### A screen of crystals of space group P-3m1 by elastic constant C12

The question addressed here is which of 13 crystals of space group P-3m1 reaches an elastic constant C12 of 90.3 GPa, allowing a deviation of 4.0 GPa. Candidates were calculated singly with PET-OMAD-S in UPET 0.3.1. The volume per atom of each candidate is known from earlier calculations and is listed in the table below.

| candidate | volume per atom (Å³) |
|---|---|
| Cs2AlCuCl6 | 26.149 |
| TiAl | 16.390 |
| BaMg2P2 | 24.554 |
| HfTaN2 | 11.161 |
| CuAu2Sn3 | 21.014 |
| BaMg2As2 | 26.501 |
| CaMg2N2 | 13.041 |
| Ga3Ni2 | 13.527 |
| BaMg2Sb2 | 31.593 |
| Pb3TeSe2 | 30.028 |
| HfNb2 | 18.664 |
| ZrCu2Sb2 | 20.194 |
| Lu2ScZn9 | 17.139 |

For crystals of space group P-3m1, earlier results indicate that the elastic constant C12 is mostly lower where the volume per atom is larger. The choice of candidates follows this tendency. Starting with Lu2ScZn9, the result is 47.2 GPa. The next candidate is HfTaN2, selected for its smaller volume per atom of 11.161 Å³, since the previous value was too low. Its result is 157.8 GPa. The last two results define a straight line. It reaches the target at a volume per atom of about 14.809 Å³. Among those left, Ga3Ni2 is closest, at 13.527 Å³, and gives 91.2 GPa. This crystal meets the target within the tolerance and is the one sought.